Crystals of four elements: selection by effective hole mass

Calculations with PBEsol in VASP 6.6.1, made for one candidate at a time, are used to identify which of 8 crystals of four elements has an effective hole mass of 1.264 mₑ, within 0.050 mₑ. Values of the band gap, taken from earlier calculations, are shown for every candidate in the table.

\begin{tabular}{lr}
\hline
candidate & band gap (eV) \\
\hline
Hf2ZnHgO6 (R32) & 1.9 \\
Zn2Cd4Se5S (P3m1) & 0.6 \\
Zr2HfSi3N8 (P1) & 2.5 \\
Al3Ga2P4N (Cm) & 1.0 \\
Mg4ZnSnO6 (P-3m1) & 0.6 \\
Mg4Cd3Se3S4 (R3m) & 1.2 \\
KScZr2O6 (Amm2) & 3.4 \\
CsGeBrCl2 (P4/mmm) & 0.3 \\
\hline
\end{tabular}

Guided by earlier results for crystals of four elements, in which a larger band gap mostly came with a larger effective hole mass, the search picks its candidates accordingly. As a starting point, Zr2HfSi3N8 is calculated, giving an effective hole mass of 1.502 mₑ. Since the result exceeds the target, the next candidate is Hf2ZnHgO6, with a smaller band gap of 1.9 eV. Its result is 1.381 mₑ. A linear estimate puts the target at a band gap of about 1.3 eV. Of the remaining crystals, Mg4Cd3Se3S4 is nearest, at 1.2 eV, and it yields 0.436 mₑ. The search ended without a match. Based on the results gathered and the rule that guided the search, the wanted crystal was expected to have a band gap between 1.2 eV and 1.9 eV, yet none of the untried candidates fell within that range. The closest result was that of Hf2ZnHgO6, at 1.381 mₑ.